Selecting a crystal by volume per atom among crystals that contain carbon

Target: a volume per atom of 19.16 Å³ within 0.40 Å³. Candidates: 11 crystals that contain carbon. Calculations: HSE06+D3, VASP 6.6.1, one at a time.

Candidates and their known mean atomic mass:

```
candidate    structure  mean atomic mass (u)
H4CN2O            Pnma                   7.5
CF4               C2/c                  17.6
H3C4S2NO           P-1                  13.2
CS2               Pbcn                  25.4
H15C14SO           P-1                   7.5
H2C9S2N2Cl2        P-1                  16.1
H2C4SN          P2_1/c                  12.0
C5Cl4           P2_1/c                  22.4
H4SeCN2         P2_1/c                  15.4
TeH5C5N3           P-1                  16.8
H27C17S            P-1                   5.9
```

Trend for crystals that contain carbon from earlier results: higher mean atomic mass, mostly larger volume per atom. The candidates are chosen accordingly.

1. The first candidate is H2C9S2N2Cl2. Its volume per atom: 14.22 Å³.
2. Too low, so a crystal with a higher mean atomic mass is next: C5Cl4, with mean atomic mass 22.4 u. It gives 19.34 Å³.

The result matches the target 19.16 Å³, so this is the crystal looked for. The search stops after two runs.